For CaF2 (fluorite), the pressure is sought at which the transverse speed of sound equals 3.68 km/s to within 0.01 km/s. The runs use PBE in VASP. Calculations can be done at 0, 4, 8 and 16 GPa and at no other setting.

Starting at 0 GPa, the result is 3.52 km/s.

A value that is too low at the outermost setting leaves a single direction open. The search therefore continues with 4 GPa and obtains 3.62 km/s.

A straight line through the last two runs reaches the target at about 6.4 GPa. The nearest setting available is 8 GPa, which gives 3.68 km/s.

This is within the tolerance, and the search ends.